MgVO2 (C2/m): determination of the strain along [100] under uniaxial stress required for a specified density

The task is to find the strain along [100] under uniaxial stress at which the density of MgVO2 (C2/m) reaches 4.754 g/cm³, to within 0.006 g/cm³. Calculations with PBEsol in the unnamed plane-wave code are used to answer it. For this study, calculations are possible at -1, 0, +1 and +2 % and at no other setting.

At -1 % the result is 4.823 g/cm³. Because stretching a crystal usually lowers its density, a value that is too high points towards 0 %. That setting is run next and yields 4.794 g/cm³. The last two runs, joined by a straight line, point to about +1.4 %. The run at +1 %, the nearest available, gives 4.766 g/cm³. Moving the right way, but not far enough: the search continued to +2 %, giving 4.738 g/cm³. Neither +1 % nor +2 % gives a result within tolerance, although the target of 4.754 g/cm³ lies between them and no setting sits between the two. The closer of the pair is +1 %, with 4.766 g/cm³. Interpolating linearly gives an estimate of about +1.4 %.